This search uses PBE in the unnamed plane-wave code to find out at which biaxial strain in the (001) plane the minimum optical phonon frequency of Sc8Al2GaInN12 (P-1) comes to 126.25 cm⁻¹, within 0.90 cm⁻¹. Runs can be done only at -4.5, -3, -1.5 and 0 %, and at no other settings.

The search opens with a run at 0 %. The result is 117.11 cm⁻¹. Run one used an extreme setting, and its value was too low. That leaves settings on one side only, and −3 % comes next, giving 131.43 cm⁻¹. A linear estimate from the last two runs points to about −1.9 %. The closest setting we can use is −1.5 %, and it gives 126.42 cm⁻¹. That is within tolerance of the target, so the search stops here after three runs.